This section searches 14 crystals that contain scandium for a crystal with a longitudinal speed of sound of 8.38 km/s, allowing a deviation of 0.20 km/s. Calculations with PBEsol in VASP are carried out for one candidate after another.

Each candidate's mean atomic mass is known beforehand and appears in the following table.

| candidate | structure | mean atomic mass (u) |
|---|---|---|
| ScNbO4 | Cmmm | 33.6 |
| ScCu2IN2 | P-6m2 | 54.5 |
| LuScInN3 | I4mm | 62.8 |
| ScAg2AsS4 | P2/m | 58.0 |
| Sc3BiO6 | R3 | 44.0 |
| ScNi | CsCl type | 51.8 |
| Sc3AlIr4 | Im-3m | 116.3 |
| Sc3In | Cu3Au type | 62.4 |
| ScAl2N3 | I-4m2 | 23.5 |
| ScAlGaBiO6 | R3 | 44.7 |
| RbScHf2O6 | P4/mmm | 58.3 |
| ScNbSiGeO8 | I-4m2 | 30.5 |
| Sc4SN3 | Pm-3m | 31.7 |
| ScAlCu2 | Heusler | 49.8 |

For crystals that contain scandium, earlier results show a general trend: where the mean atomic mass is higher, the longitudinal speed of sound is mostly lower. This trend guides the choice.

Starting with ScAlGaBiO6, the search obtains a longitudinal speed of sound of 6.22 km/s. This is too low, so the next candidate should have a lower mean atomic mass: ScAl2N3, with 23.5 u. It gives 9.02 km/s. The last two results, joined by a straight line, indicate a mean atomic mass of about 28.3 u. The next candidate is therefore ScNbSiGeO8, whose mean atomic mass of 30.5 u is closest, and the calculation gives 8.49 km/s. This is close enough to the target of 8.38 km/s, and the search among the crystals ends here.